# Dependence of the density of Si5Ge6Sn (C2) on biaxial strain in the (010) plane

Calculations with PBEsol in the unnamed plane-wave code are used to find the biaxial strain in the (010) plane at which the density of Si5Ge6Sn (C2) is 4.24 g/cm³, within 0.01 g/cm³. Calculations can be carried out only at -2, -1, 0, +1 and +2 %.

A first calculation at 0 % gives 4.31 g/cm³. The current value is too high. It is known that stretching a crystal usually lowers its density. The search therefore moves to +1 %, which yields 4.26 g/cm³.

The last step went in the right direction but not far enough. The next run, at +2 %, further along, gives 4.21 g/cm³. The search ends without a suitable setting. Although 4.24 g/cm³ lies between the results for the adjacent settings +1 % and +2 %, both fall outside the tolerance. The nearer result is that for +1 %, 4.26 g/cm³, and a straight line between the two reaches the target at about +1.4 %.

The runs described above are listed below in the order in which they were performed.

| strain (%) | density (g/cm³) |
|---|---|
| 0 | 4.31 |
| 1 | 4.26 |
| 2 | 4.21 |